We look for the biaxial strain in the (100) plane at which the band gap of NbGaPb2O6 (P4/mmm) equals 1.588 eV, allowing a tolerance of 0.007 eV. The answer comes from calculations with SCAN in VASP. Before these calculations, the structures had been relaxed with another method, PBEsol. For this question, results exist at -0.5, 0, +0.5 and +1 % only.

At 0 %, the starting point, the result is 1.547 eV. The value falls short of the target, but from one run the direction cannot be known. A second run at +0.5 % gives 1.592 eV. The value is within the tolerance, which completes the search after two runs.